For AlB5P3N3 (Amm2), the pressure is sought at which the volume per atom comes to 11.13 Å³, within 0.06 Å³. Each run is a calculation with PBE+D3(BJ) in VASP 6.6.1. The set of settings at which calculations were possible is limited to 0, 1.5, 3 and 6 GPa.

Calculated at 0 GPa, the value is 11.79 Å³. At this stage the result is too high. It is known that pressure lowers the volume per atom, and the search therefore moves to 3 GPa. This setting gives 11.10 Å³. This value meets the target of 11.13 Å³ within the tolerance, so no further runs are required.